I sought, among 16 films with (001) faces that contain oxygen, a crystal with an ionisation energy of 4.374 eV within 0.100 eV. The ionisation energy was computed with PBEsol in CP2K, one candidate at a time. I did not relax the structures with the method used for the properties but beforehand, with r2SCAN. The table below gives the band gap for each candidate, as obtained in earlier calculations.

| candidate | crystal structure | film | band gap (eV) |
|---|---|---|---|
| ScNbO4(001) | P2/c | 7.6 Å | 2.7 |
| Sr2PdO3(001) | Immm | 12.7 Å | 0.2 |
| NbNiO4(001) | P2/c | 9.9 Å | 0.3 |
| SiGeO4(001) | P-42_1m | 16.7 Å | 1.0 |
| Hf2N2O(001) | C2/c | 7.2 Å | 3.1 |
| MgHf2O5(001) | Cmcm | 15.5 Å | 3.7 |
| CaMoO4(001) | I4_1/a | 5.7 Å | 3.6 |
| YNbO4(001) | P2/c | 5.3 Å | 4.1 |
| BaTeO3(001) | P2_1/m | 13.5 Å | 2.6 |
| SiO2(001) | C2/c | 3.4 Å | 4.8 |
| HfO2(001) | P4_2/mnm | 8.0 Å | 3.3 |
| HfMoN2O2(001) | C2/m | 13.0 Å | 1.2 |
| AuO(001) | C2/c | 5.1 Å | 0.2 |
| BaCuO2(001) | Cmcm | 4.0 Å | 0.5 |
| BiPO4(001) | Cmcm | 10.8 Å | 3.9 |
| BaO2(001) | I4/mmm | 6.8 Å | 2.3 |

To choose among the candidates, I rely on a trend seen in earlier results for films with (001) faces that contain oxygen: where the band gap is larger, the ionisation energy is mostly higher as well. For Sr2PdO3(001), the first candidate, I obtain 2.752 eV. The result is below the target. Moving to a larger band gap, I took BaO2(001), at 2.3 eV, which gives 4.394 eV. I stop here, since this crystal meets the target of 4.374 eV.